### Determination of the biaxial strain in the (100) plane that yields a prescribed minimum direct gap in SiGeN2O (Cm)

The biaxial strain in the (100) plane at which the minimum direct gap of SiGeN2O (Cm) reaches 4.93 eV, within 0.02 eV, is sought here by calculations with r2SCAN in VASP 6.6.1. The settings considered here are restricted to -2.25, -1.5, -0.75 and 0 %.

A first calculation at 0 % gives 4.48 eV.

The first calculation used the setting at one end of the range and gave a value below the target. The search was accordingly restricted to the remaining side, where -0.75 % yielded 4.65 eV.

A linear estimate from the last two runs places the target near -1.99 %. The closest setting available is -2.25 %, and it yields 4.93 eV.

This lies within the tolerance, and the search was concluded after three runs.